Which share of Al replaced by Sn gives Al2Cu (I4/mcm) a formation energy of 0.148 eV/atom, to within 0.006 eV/atom? This is determined by calculations with r2SCAN in the unnamed plane-wave code. Only the settings 0, 25, 50, 75 and 100 % are available for runs.

The search begins at 25 %, which gives -0.033 eV/atom. This is below the target. One run does not show which way to go, so a second run is made at 75 %. It gives 0.144 eV/atom. That meets the target of 0.148 eV/atom. Search complete.